On the compressive stress along x needed for a given volume per atom in CoPtO2 (R-3m)

Calculations with PBEsol in the unnamed code are used to find at which compressive stress along x the volume per atom of CoPtO2 (R-3m) comes to 9.97 Å³, within 0.01 Å³. Runs could be performed at -8, 0, 1 and 8 GPa and at no other settings.

At 0 GPa, the first run yields 10.09 Å³. Since the value is too high and a single run gives no direction, a second one follows at -8 GPa, yielding 10.23 Å³. A straight line through the last two runs reaches the target at about 6.9 GPa. The nearest available setting is 8 GPa, which gives 9.97 Å³. Since this is within the tolerance of the target value, the search was complete after three runs.